Search over biaxial strain in its plane for a target mean nearest-neighbour distance of PdPtAsI (single layer)

Calculations with PBEsol, performed in GPAW, were used to establish at which biaxial strain in its plane the mean nearest-neighbour distance of PdPtAsI (single layer) came to 2.5559 Å within a tolerance of 0.0020 Å. No settings other than -1, 0, +1 and +2 % could be used for the runs.

A first calculation was carried out at -1 % and gave 2.5318 Å. The current value was too low, and because stretching a crystal usually moves its atoms apart, the search turned to the side this implied. At 0 % the result was 2.5428 Å.

Drawing a straight line through the two most recent results gave an estimate of about +1.2 %. At +1 %, the nearest setting available, the value was 2.5552 Å. As this was within the tolerance, the search stopped at that point.